Exercise: at which biaxial strain in the (0001) plane does the minimum direct gap of MoTeSe (R3m) reach 1.201 eV, within 0.010 eV? We answer this with calculations using PBEsol in FLEUR. Before these calculations, the structures had been relaxed with PBE+D3(BJ). The runs can be done at 0, +1, +2 and +3 %. No other settings are possible.

First, a run at +3 %. This gives 1.122 eV.

The first run used a setting at one end of the range, and its value is too low. Only settings on one side remain. The next run uses +2 %. It gives 1.206 eV.

The target of 1.201 eV is reached within the tolerance. The search ends after two runs.